# Selection among crystals of space group P2_1/m by formation energy

The target is a formation energy of -1.18 eV/atom, with a tolerance of 0.10 eV/atom, and the candidates are 16 crystals of space group P2_1/m. Their formation energy is calculated individually with PBEsol in GPAW 26.7.0. The candidates are listed below with their mean atomic mass, which is known beforehand.

```
candidate   mean atomic mass (u)
ZrTiS4                      44.6
ZrHfO4                      55.6
Ga6S7                       49.4
In6S7                       70.3
NiPdSiGe                    66.5
AlBiS3                      66.4
TiMoS3                      48.0
Na3MnAsCO7                  24.8
CuAg                        85.7
Ga6Se7                      74.7
ZrHfSiGe                    92.6
Al6S7                       29.7
MgSb2                       89.3
MnMoS3                      49.4
NbVO4                       34.6
RuRe3                      164.9
```

Earlier results for crystals of space group P2_1/m show that those with a higher mean atomic mass mostly have a higher formation energy. This guides the choice of the next candidate. For In6S7, the first candidate, the calculation gives -0.57 eV/atom. Since the value is too high, the search moves to a lower mean atomic mass and takes TiMoS3 (48.0 u), which yields -1.21 eV/atom. With this result the search among the crystals is complete, after two runs.